## Screening crystals that contain selenium by minimum direct gap

We search 13 crystals that contain selenium for a minimum direct gap of 0.964 eV, with a tolerance of 0.030 eV. Candidates are calculated one by one using PBEsol+D3 in GPAW 26.7.0. The geometries used here come from earlier relaxations with PBE+D3(BJ). For guidance we use the mean atomic mass, which is known for all candidates:

```
candidate          mean atomic mass (u)
Ga8Se5S3 (P3m1)                    65.6
GaIn3Se4 (P2_1/m)                  91.3
GaInSe2 (P3m1)                     85.6
Bi2TeSe2 (R-3m)                   140.7
Ga2SeS (P-6m2)                     62.6
In6Te2Se3S (Cm)                   101.1
Ga4Se3S (P3m1)                     68.5
In8Se5S3 (P3m1)                    88.1
GaInTeSe (R3m)                     97.8
BiSbTeSe2 (R3m)                   123.3
In4Se3S (P3m1)                     91.0
Al2SeS (P-6m2)                     41.2
Sn3Se4S2 (Cm)                      81.8
```

Earlier results for crystals that contain selenium suggest a rule. Those with a higher mean atomic mass mostly show a smaller minimum direct gap, and this steers the choice. The first candidate is Al2SeS. Its minimum direct gap comes out as 2.241 eV. Since the value is above the target, the next choice is In6Te2Se3S, whose mean atomic mass is higher at 101.1 u. The result is 0.205 eV. A straight line through the last two results puts the target at a mean atomic mass of about 78.8 u. Of those left, Sn3Se4S2 comes nearest (81.8 u), and it gives 0.602 eV. The last two results, joined by a straight line, point to a mean atomic mass near 64.2 u. Running Ga8Se5S3, whose mean atomic mass of 65.6 u is the nearest among those left, gives 0.791 eV. Drawing a straight line through the last two results gives a mean atomic mass of about 50.8 u for the target. Next, then, is Ga2SeS (62.6 u), with 0.962 eV. This crystal is the one that was looked for, and the search ends.